To find the biaxial strain in the (001) plane at which the volume per atom of Zn3Hg2Te5 (I-4m2) comes to 31.62 Å³ within 0.07 Å³, we ran rev-vdW-DF2 calculations in VASP 6.6.1. The possible settings were -3, -1.5, 0, +1.5 and +3 %, and runs were restricted to these.

The first run, at −3 %, gave 30.79 Å³. Because stretching a crystal usually gives it more volume and the last result was too low, the next setting followed directly: 0 %. Its run gave 31.57 Å³. With that, the target was met and the search was closed.